Which of 14 films that contain selenium has an ionisation energy of 5.57 eV, within 0.08 eV? We calculate the ionisation energy for one candidate at a time with PBE in Quantum ESPRESSO. The crystal structures had been relaxed beforehand with PBEsol.

For reference, the following table lists the band gap of each candidate, taken from earlier calculations.

```
candidate        crystal structure                    film  band gap (eV)
MgCdSe2(11-20)                R-3m                   7.9 Å           0.60
Ca4Sb2Se(11-20)              P-6m2                  12.4 Å           0.88
Sc2GeTe3Se(010)               Imm2                   8.7 Å           0.28
Pb5TeSe4(100)                 C2/m                  12.6 Å           0.68
CdPbSeS(11-20)                 R3m                   4.0 Å           1.76
ZnHgTeSe(11-20)               P3m1                   8.6 Å           1.12
ZnSe(11-20)               wurtzite                  11.9 Å           1.96
MgZnSe2(11-20)                P3m1                   8.2 Å           2.45
Pb5Te2Se3(110)                C2/m                   8.3 Å           0.94
Pb3SeS2(10-10)               P-3m1                  14.6 Å           0.77
Bi2Se2O(100)                P4/nmm                   8.1 Å           0.80
Y2SeC(11-20)                  R-3m                   7.4 Å           0.78
Sn2TeSe(11-20)                R-3m                   8.7 Å           0.56
CaPbTeSe(11-20)                  –  9 Å, Se at the surface           1.49
```

Earlier work on films that contain selenium suggests a helpful rule for them: where the band gap is larger, the ionisation energy is mostly higher as well. This guides the choice. We begin with Pb5Te2Se3(110), whose ionisation energy comes out as 4.65 eV. That is too low, so we turn to a crystal with a larger band gap: CdPbSeS(11-20), whose band gap is 1.76 eV. It gives 5.09 eV. With the result below the target, we try ZnSe(11-20), whose band gap of 1.96 eV is larger. Its result is 5.71 eV. Taken together, the results and the rule behind the search suggest that the wanted crystal has a band gap somewhere between 1.76 eV and 1.96 eV. Among the candidates not yet tried, there is none in that range, and so the search closes without a match. Of everything computed, ZnSe(11-20)'s 5.71 eV came nearest.